For Na (fcc), we search for the volume per atom that gives a pressure of 0.3 GPa within 0.1 GPa, calculating each setting with RPBE in VASP. Keep in mind that calculations are available only at 34.765, 36.345, 37.926, 39.506, 41.088, 42.666 and 44.247 Å³, so the answer has to be one of these settings.

The calculation at 44.247 Å³ comes out at -0.6 GPa. So far the result is too low. Recall that a smaller volume means a higher pressure. Following that, we try 41.088 Å³ next and obtain -0.2 GPa.

The last step went the right way but not far enough, so we go further, to 39.506 Å³. This gives 0.0 GPa. We moved in the right direction but fell short, so the next run is at 37.926 Å³, further on. It gives 0.3 GPa. The run at 37.926 Å³ gives 0.3 GPa and meets the target of 0.3 GPa, after four runs.